The ionisation energy of 11 films with (010) faces is calculated one by one with r2SCAN (VASP 6.6.1) until one reaches 7.3 eV within 0.1 eV. Relaxation was done separately, with PBEsol.

Band gap for each candidate, from earlier calculations:

| candidate | crystal structure | film | band gap (eV) |
|---|---|---|---|
| YNbO4(010) | P2/c | 10.8 Å | 3.6 |
| HfPt2TeSe5(010) | Cm | 3.8 Å | 0.6 |
| Mg2ZnHg2Te5(010) | Cm | 6.8 Å | 1.8 |
| Al3GaSb3P(010) | Cm | 10.6 Å | 0.7 |
| MgZn3O4(010) | Cm | 8.1 Å | 2.2 |
| Ge2SiN4(010) | P2_1/m | 7.6 Å | 1.4 |
| Al3Ga2AsP4(010) | Cm | 7.8 Å | 1.5 |
| SiGeO4(010) | Cmmm | 12.3 Å | 2.9 |
| Cd5Te4Se(010) | R3m | 9.1 Å | 1.8 |
| Ge3Sn(010) | P2_1/m | 4.1 Å, H-capped | 2.7 |
| Pb4Te2SeS(010) | C2/m | 8.8 Å | 1.2 |

Earlier results for films with (010) faces show that a larger band gap mostly goes with a higher ionisation energy. This guides the choice of candidates here.

HfPt2TeSe5(010) first. Result 5.6 eV.

To bring the result up, MgZn3O4(010) is calculated next, with a larger band gap of 2.2 eV. It gives 6.1 eV.

Below target, so larger band gap next: YNbO4(010), band gap 3.6 eV, gives 7.3 eV.

That meets the target of 7.3 eV, so this crystal is the one looked for. Stopped after three runs.